This entry records a search for the biaxial strain in the (0001) plane at which GaCuO2 (P6_3/mmc) attains a minimum direct gap of 1.479 eV to within 0.006 eV, using AM05 in SIESTA. For this question the available runs cover -0.8, 0, +0.8 and +1.6 % only.

Starting at 0 %, the calculation gives 1.562 eV.

The result is above what is sought. To learn which way the setting should change, a second calculation is done at +1.6 %, which gives 1.478 eV.

This result lies within the tolerance, and the search ends.

If one interpolates between the runs, the point where the value is exactly 1.479 eV lies near +1.581 %.